Among 12 films with (10-10) faces, we look for one whose surface energy is 2.3 J/m², to within 0.1 J/m². Each candidate is calculated separately with PBEsol, using Quantum ESPRESSO 7.5. The table below summarizes the mean nearest-neighbour distance of each candidate, taken from earlier calculations.

```
candidate        crystal structure    film  mean nearest-neighbour distance (Å)
HfN(10-10)               NiAs type   5.4 Å                               2.1627
Zn2SeS(10-10)               P6_3mc  16.8 Å                               2.3181
Zr2HfN3(10-10)               P-3m1   5.5 Å                               2.0722
FeNi(10-10)                   R-3m   3.6 Å                               2.3806
HgS(10-10)                wurtzite   3.6 Å                               2.4546
CsCdBr3(10-10)            P6_3/mmc   6.6 Å                               2.9217
Ga3As2P(10-10)              P6_3mc   3.4 Å                               2.3532
VAlC2(10-10)                P6_3mc  11.4 Å                               1.9209
Ti2CrN3(10-10)               P-3m1   7.7 Å                               1.9238
Pb3Te2Se(10-10)              P-3m1   7.8 Å                               2.9569
NbCu(10-10)              NiAs type   3.4 Å                               2.3963
Nb2C(10-10)              CdI2 type  10.8 Å                               2.1449
```

For films with (10-10) faces, earlier results suggest a simple trend: the mean nearest-neighbour distance and the surface energy tend to move in opposite directions, so a larger mean nearest-neighbour distance mostly means a lower surface energy. We let this trend guide the search.

1. We start the search with Nb2C(10-10) and obtain 3.3 J/m².
2. That lies above the target, so we look for a larger mean nearest-neighbour distance. The choice is NbCu(10-10), whose mean nearest-neighbour distance is 2.3963 Å, and the result is 2.3 J/m².

This is close enough to the target, so we have found the crystal in question.